## Locating the biaxial strain in the (10-10) plane at which WC (WC type) attains a target product of resistivity and mean free path

At which biaxial strain in the (10-10) plane does WC (WC type) attain a product of resistivity and mean free path of 26.22 ×10⁻¹⁶ Ω m² (tolerance 0.20 ×10⁻¹⁶ Ω m²)? This is addressed with PBEsol calculations performed in the unnamed plane-wave code. Calculations are available only at the following settings: 0, +0.75, +1.5 and +2.25 %.

Starting at 0 %, the calculation returns 24.74 ×10⁻¹⁶ Ω m². An extreme setting was tried first. Its result was too low, which leaves only the settings on one side of it. Of these, +1.5 % is run next and gives 27.89 ×10⁻¹⁶ Ω m². Taking the last two results as linear gives about +0.70 % for the target. The nearest available setting is +0.75 %, with 26.30 ×10⁻¹⁶ Ω m². This lies within the tolerance, and the search ends.